The question here is at which pressure the minimum optical phonon frequency of CaC2 (I4/mmm) reaches 335.4 cm⁻¹, within 5.0 cm⁻¹, and we answer it with PBEsol calculations in VASP. The calculations can only be carried out at 0, 5, 10 and 15 GPa, so the answer has to come from among these settings.

At 5 GPa, the first calculation yields 277.0 cm⁻¹. The value is too low, and one run cannot show which direction helps, so we add a run at 10 GPa, giving 310.8 cm⁻¹.

Drawing a straight line through the last two results puts the target near 13.6 GPa, so we run at 15 GPa, the closest setting available, and get 338.7 cm⁻¹. The result is within the tolerance, which completes the search after three runs.